### Screening crystals that contain zinc for a target elastic constant C12

Calculations with PBE in VASP 6.6.1 were made, one candidate at a time, to find which of 13 crystals that contain zinc reached an elastic constant C12 of 104.36 GPa, within 3.00 GPa. Earlier calculations had provided the volume per atom for every candidate. These values are given in the following table.

| candidate | volume per atom (Å³) |
|---|---|
| ZnGeO3 (R-3) | 10.3 |
| ZnCd3Se4 (P-43m) | 28.2 |
| RbScZnN2 (P-4m2) | 19.5 |
| Zn3Si2GeN6 (P31m) | 11.2 |
| ZnPb (CsCl type) | 24.5 |
| NbZn2 (cubic Laves) | 15.2 |
| ZnIn4CdO8 (F-43m) | 13.9 |
| LaZn (CsCl type) | 26.7 |
| Mg2ZnCdS4 (P3m1) | 23.1 |
| Zn2AlNi3 (P4/mmm) | 12.1 |
| ZnCd3Se3S (R3m) | 27.2 |
| ZnBeS2 (I-42d) | 17.1 |
| Mg3ZnO4 (P3m1) | 12.2 |

Among crystals that contain zinc, earlier results had shown that a larger volume per atom was mostly accompanied by a lower elastic constant C12. I used this to choose the next candidate.

The search began with NbZn2, which gave 81.48 GPa. The value fell short of the target, and Zn3Si2GeN6, whose volume per atom of 11.2 Å³ was smaller, was calculated next. It gave 108.55 GPa. A straight line through the last two results gave about 11.8 Å³ for the volume per atom at the target. The candidate left closest to this was Zn2AlNi3, at 12.1 Å³, and it gave 115.31 GPa. With Zn2AlNi3, the value moved further from the target, against expectation. This indicated that other factors besides the volume per atom played a part, and the search continued. To bring the value down, the search moved to a larger volume per atom: ZnIn4CdO8, with 13.9 Å³, gave 105.49 GPa. The search was complete when ZnIn4CdO8 gave 105.49 GPa, meeting the target of 104.36 GPa after four runs.